Target: a maximum zone-centre phonon frequency without LO shift of 283.09 cm⁻¹, within 10.00 cm⁻¹. Candidates: 11 crystals that contain vanadium. Method: SevenNet-l3i5 in SevenNet, one candidate per run.

The volume per atom of every candidate is known from earlier calculations:

\begin{tabular}{lrr}
\hline
candidate & structure & volume per atom (Å³) \\
\hline
TiVSi3Ge & C2 & 13.802 \\
TiVSi4 & F222 & 13.284 \\
NbVWSi6 & P2 & 13.779 \\
VCo3N & Pm-3m & 10.204 \\
TiVSi & half-Heusler & 17.553 \\
TiVMnFe & P4mm & 12.536 \\
VAlCu4O8 & P2/m & 10.449 \\
VAlCu4O6 & F222 & 9.956 \\
HfVNiSi2 & I-4m2 & 14.502 \\
VWSi4 & C2/m & 13.199 \\
TaV2C3 & P-6m2 & 11.741 \\
\hline
\end{tabular}

Within crystals that contain vanadium, earlier results indicate that the maximum zone-centre phonon frequency without LO shift is mostly lower where the volume per atom is larger. This guides which candidate comes next.

The first candidate is TiVSi3Ge, with a maximum zone-centre phonon frequency without LO shift of 426.26 cm⁻¹. Above the target. Next is TiVSi, whose volume per atom is larger at 17.553 Å³, giving 289.29 cm⁻¹. This is the crystal the search was looking for.